We run VASP with LAK on Zn2SeS (P-4m2) and change the biaxial strain in the (001) plane until the mean nearest-neighbour distance lands on 2.411 Å, within 0.001 Å. We can only run calculations at 0, +1, +2 and +3 %, so those are the settings we have to work with.

We start at 0 % and get 2.404 Å. Right now we are too low. Here the physics helps: stretching a crystal usually moves its atoms apart. That points us to +1 %, which gives 2.411 Å. We are within the tolerance now, so we can stop. In total it takes two runs.